**How the density of Ti3Co3Si2Ge (P-6) depends on strain along [1-100] under uniaxial stress**

For Ti3Co3Si2Ge (P-6), I searched for the strain along [1-100] under uniaxial stress that gives a density of 6.603 g/cm³, within 0.006 g/cm³. The runs used LDA in Quantum ESPRESSO. I can only run it at -2.4, -1.2, 0, +1.2 and +2.4 %.

The first run, at 0 %, gives 6.670 g/cm³.
The current value is too high. The relevant fact here is that stretching a crystal usually lowers its density. Following it, the next setting is +1.2 %. That run gives 6.638 g/cm³.
Drawing a straight line through the last two points puts the target near +2.5 %. The nearest setting I can use is +2.4 %. It gives 6.607 g/cm³.
That result meets the target within the tolerance. No further runs are needed.